Setting the share of Ge replaced by Sn for a target band gap in GeS2 (I-42d)

Which share of Ge replaced by Sn brings the band gap of GeS2 (I-42d) to 2.4 eV, give or take 0.1 eV? Runs with PBEsol in VASP 6.6.1 settle it. The available runs cover 0, 25, 50, 75 and 100 % and nothing in between.

At 100 %, the first calculation yields 1.8 eV.

The search began at one boundary of the settings, where the value proved too low. Moving to the only side left, it tries 75 % and finds 1.9 eV.

Since the last step helped but fell short, the next run is at 50 %, further in the same direction. It returns 2.0 eV.

The last step was in the right direction but too small. Pushing on to 25 % gives 2.1 eV.

The direction was right, but the step was too short. A run at 0 %, further along, yields 2.4 eV.

This lies close enough to the target to end the search.